I search 8 crystals of three elements for a minimum direct gap of 1.59 eV, within 0.20 eV. Each candidate gets its own LDA calculation in Quantum ESPRESSO. The formation energy of each candidate is known from earlier calculations and appears in the table below.

| candidate | structure | formation energy (eV/atom) |
|---|---|---|
| LaTaO4 | Cmc2_1 | -3.593 |
| Zn2HgS3 | P3m1 | -0.644 |
| CaHF | half-Heusler | -2.470 |
| Al2GaP3 | P3m1 | -0.537 |
| Cd2HgCl6 | Immm | -0.961 |
| GaPO4 | P3_121 | -2.433 |
| SrHfS3 | P3m1 | -1.777 |
| NaAu3S2 | Fd-3m | -0.228 |

Among crystals of three elements, a higher formation energy mostly goes with a smaller minimum direct gap, according to earlier results. That guides which candidate I try.

First comes LaTaO4. Its minimum direct gap is 3.31 eV. That is too high, so I take a crystal with a higher formation energy next: CaHF, whose formation energy is -2.470 eV/atom. It gives 4.83 eV. CaHF goes the wrong way, contrary to the rule of thumb. The formation energy alone does not decide the result. Since the result lies above the target, I pick NaAu3S2, whose formation energy is higher at -0.228 eV/atom. It gives 0.17 eV. A linear estimate places the target at a formation energy near -0.911 eV/atom. Among the remaining crystals, Cd2HgCl6 with -0.961 eV/atom is closest. It gives 1.56 eV. That is within the tolerance, so this is the crystal the search was for.